Searching crystals of four elements for a wanted Young's modulus

The question is which of 14 crystals of four elements reaches a Young's modulus of 411.7 GPa within 20.0 GPa. Each candidate gets its own PET-OMAD-S calculation in UPET. Earlier calculations give the following volume per atom for the candidates:

```
candidate    structure  volume per atom (Å³)
Ti4TaNbRu6        Amm2                14.608
Zn3CdTe2Se2       Cmm2                26.554
Ti3VC2N2           R3m                 9.316
Al4Ga4P7N           Cm                18.955
Os2P2NCl            Pc                13.740
Al3Ga3As2N4         Cm                13.911
Zn2CdTeSe2        P3m1                26.103
Zr3HfWC5           R3m                12.002
Li3GaPbTe4       P-43m                30.696
WSnTe2Se2          P-1                28.151
Mg4SiSn3N8         R3m                13.210
Li2PbAsP          P4mm                20.989
Nb2Si4Ge3C3       P3m1                16.376
GeSnSeS            R3m                22.787
```

Earlier results for crystals of four elements show that those with a larger volume per atom mostly have a lower Young's modulus. I use this to guide the choice. The first candidate is Zn2CdTeSe2, and its Young's modulus comes out as 54.5 GPa. The result is too low. Next is Ti3VC2N2, whose volume per atom is smaller at 9.316 Å³, and it gives 407.1 GPa. I stop at Ti3VC2N2, which gives 407.1 GPa, close enough to 411.7 GPa. I needed two runs.